We seek the biaxial strain in the (100) plane at which the density of Ge2Bi2Te5 (Cm) comes to 6.36 g/cm³, within 0.02 g/cm³. Each run is a calculation with PBE in VASP 6.6.1. Runs are possible at -2, -1, 0, +1 and +2 % and at no other setting.

Starting at 0 %, we obtain 6.57 g/cm³. At this stage the value is too high. Because stretching a crystal usually lowers its density, the search moves to +1 %. The result is 6.47 g/cm³. The last two runs define a straight line. It meets the target at roughly +2.1 %, so the next run is at +2 %. The value is 6.37 g/cm³. This lies within the tolerance. The search ends here.